Which of the crystals of space group R3m has the wanted band gap

We searched 10 crystals of space group R3m for one with a band gap of 3.032 eV, within 0.100 eV, computing the band gap of each candidate in turn with HSE06 in VASP 6.6.1. Each structure was first relaxed with PBEsol, and these calculations started from the result. The table gives the known mean atomic mass of every candidate.

```
candidate   mean atomic mass (u)
ScGaHgO4                   54.18
ZrSi3O8                    25.29
Zn3Cd2SeS4                 62.82
LiScTeSe                   64.62
AlBiO3                     56.79
CsS3F                      49.62
MgCdTe2                    97.98
CdSiN2                     42.13
GaSbAs2                    85.33
AlFeAs2O6                  32.87
```

For crystals of space group R3m, earlier results show a smaller band gap mostly where the mean atomic mass is higher, so this trend guides the search.

Starting with LiScTeSe, we obtain 1.704 eV. Since the result is too low, we chose CsS3F, whose mean atomic mass is lower at 49.62 u, and obtained 3.002 eV. The target, 3.032 eV, is thus matched within the tolerance, and the search ends with this crystal after two runs.